## Band gap of crystals that contain arsenic and selection of a candidate

For 10 crystals that contain arsenic, the task is to find one whose band gap equals 0.226 eV within 0.030 eV, by calculating the band gap of single candidates in GPAW 26.7.0 with PBE. These calculations start from structures relaxed with a different method, PBEsol. The table below lists the candidates together with their mean atomic mass, which is available beforehand.

| candidate | structure | mean atomic mass (u) |
|---|---|---|
| Cu4SbAs | P4mm | 75.1 |
| GaAlAs2 | R3m | 61.6 |
| In12BiSb2As3P6 | P1 | 93.4 |
| CuAsSe2 | R3m | 74.1 |
| ZnNiAs2Te2 | Pmn2_1 | 88.2 |
| Co4SbAs3S4 | R3 | 59.2 |
| AlGa10InAs2P10 | P1 | 54.1 |
| Sc2ZrAs2S2 | Pmmm | 56.4 |
| AlIn3As4 | Cm | 83.9 |
| ZnCd5BiAsP2 | Amm2 | 97.3 |

In earlier results for crystals that contain arsenic, the mean atomic mass and the band gap mostly move in opposite directions: a higher mean atomic mass goes with a smaller band gap. This trend is used in selecting the next candidate.

A first calculation for In12BiSb2As3P6 gave a band gap of 0.000 eV.

To bring the value up, the next pick had a lower mean atomic mass. It was ZnNiAs2Te2, whose mean atomic mass was 88.2 u, and the result was 0.000 eV.

As the last result is too low, Cu4SbAs, with a lower mean atomic mass (75.1 u), was calculated next and gave 0.000 eV.

Being below the target, the result points to a lower mean atomic mass. For GaAlAs2 (mean atomic mass 61.6 u), the calculation gave 0.925 eV.

Joining the last two results by a straight line, the target corresponds to a mean atomic mass of approximately 71.8 u. The calculation for CuAsSe2, the nearest remaining candidate at 74.1 u, gave 0.250 eV.

The result lies within the tolerance, and the crystal is taken as the one that was looked for.